## The effective electron mass of crystals that contain scandium and the search for a target value

Among 12 crystals that contain scandium, we search for one with an effective electron mass of 2.382 mₑ within 0.060 mₑ, calculating each candidate separately with PBEsol in Quantum ESPRESSO. Earlier calculations give the following values of minimum direct gap for the candidates.

| candidate | structure | minimum direct gap (eV) |
|---|---|---|
| La2YSc3O9 | P3m1 | 3.09 |
| ScAl2InN4 | R-3m | 2.31 |
| ScZr2CuO6 | I-42m | 0.97 |
| ScAl2Ga3N6 | P31m | 2.73 |
| ScTaO4 | Pnc2 | 3.61 |
| Y2ScAg3O6 | C2/m | 2.48 |
| Sc2AlN3 | Imm2 | 2.47 |
| KScAg4O4 | I-4m2 | 1.12 |
| Sc3AlBN5 | Cm | 1.12 |
| ScAlAs2 | P3m1 | 1.59 |
| YScInN3 | C2/m | 1.50 |
| Sc3AlO6 | R3 | 4.48 |

Among crystals that contain scandium, a larger minimum direct gap has mostly come with a larger effective electron mass in earlier results. The search used this to decide which candidate to try. ScZr2CuO6 is calculated first, with a result of 0.452 mₑ. The result is below the target, so we choose a crystal with a larger minimum direct gap, namely Sc3AlO6 (4.48 eV). It gives 2.374 mₑ. This crystal meets the target within the tolerance, which ended the search after two runs.